### Finding the share of Sr replaced by Ba that gives SrAl2 (cubic Laves) the wanted distance to the site's neighbours

At which share of Sr replaced by Ba does the distance to the site's neighbours of SrAl2 (cubic Laves) reach 3.438 Å, within 0.002 Å? We answer this with PBEsol calculations in VASP 6.6.1. We pick the answer from 0, 6.25, 12.5 and 25 %, because those are the only settings we can run.

Starting at 12.5 %, we obtain 3.470 Å. The value is too high. With only one run we cannot tell the direction, so a second run at 6.25 % follows and gives 3.463 Å. Since the last step helps but is too small, we go on to 0 % and obtain 3.439 Å. This lies within the tolerance, so the search stops here after three runs.